## Progress on a search of crystals that contain sodium by effective electron mass

The question is which of 12 crystals that contain sodium has an effective electron mass of 0.414 mₑ, within 0.020 mₑ. We calculate the effective electron mass with r2SCAN in GPAW 26.7.0, one candidate at a time. The crystal structures were relaxed beforehand with PBEsol, a different method from the one used for these values.

Earlier calculations already give the minimum direct gap for every candidate. These values are collected here.

```
candidate           minimum direct gap (eV)
NaLi2F3 (P2/m)                         8.56
NaGaTe2 (I-42d)                        2.01
Na2LiAlH6 (Fm-3m)                      3.50
Na2GeO3 (Cmc2_1)                       3.99
Na2Zn2SeC (P4mm)                       1.01
NaBiS2 (R-3m)                          1.94
Na2BiSbO6 (R3)                         1.09
NaNO2 (Imm2)                           3.04
RbNaO (P4/nmm)                         1.44
NaTi2BiO6 (P4/mmm)                     2.79
BaNaAs (P-6m2)                         0.46
NaPTeH2O3 (Cm)                         3.41
```

A useful guide comes from earlier results for crystals that contain sodium: where the minimum direct gap is larger, the effective electron mass is mostly larger as well. The first candidate is BaNaAs, and its effective electron mass comes out as 0.111 mₑ. The result is below the target, which points to a crystal with a larger minimum direct gap. Next is RbNaO (1.44 eV), giving 0.422 mₑ. With this value inside the tolerance, the search is complete and this crystal is the answer.